Goal: find the pressure at which the Fermi velocity of TaC (rock salt) reaches 10.05 ×10⁵ m/s, within 0.02 ×10⁵ m/s. Calculated with PBE in CP2K. We can compute at 0, 5, 10 and 15 GPa and at no other settings.

At 0 GPa the value is 9.74 ×10⁵ m/s. The first run used the setting at one end of the range. Its value was too low. Only settings on one side are left, so 5 GPa is next. It gives 9.85 ×10⁵ m/s. From a straight line through the last two results: about 14.1 GPa. Nearest setting, 15 GPa, gives 10.05 ×10⁵ m/s. The result is within the tolerance. The search is finished after three runs.